Identification of a crystal with a given maximum atomic spin moment among crystals that contain europium

Among 9 crystals that contain europium, one with a maximum atomic spin moment of 6.64 μB, within 0.01 μB, was sought. The maximum atomic spin moment was calculated for one candidate at a time with VASP at the PBE+U level.

The volume per atom of each candidate is known from earlier calculations and is listed below.

```
candidate            volume per atom (Å³)
EuAl2Au2 (P4/nmm)                   21.29
EuZnSi2 (I4_1/amd)                  19.80
Eu2Ni12P7 (P-6)                     12.75
Eu2Ga5Ni12 (R-3m)                   13.94
Eu2In16NiPt6 (Cmmm)                 22.70
Eu4Zn12Pd (Im-3m)                   21.03
Eu3CrC3 (P6_3/m)                    20.42
Eu3In3Bi4 (I-43d)                   34.07
Ca2EuGe3O9 (P-1)                    15.45
```

Among crystals that contain europium, a larger volume per atom has mostly been found together with a larger maximum atomic spin moment in earlier results. The choice of the next candidate is guided by this. For Eu4Zn12Pd, calculated first, the result was 6.75 μB. Since the last result was too high, a candidate with a smaller volume per atom was taken. For Eu2Ni12P7 (12.75 Å³), 6.64 μB was obtained. This crystal is therefore the one that was sought, and the search is ended.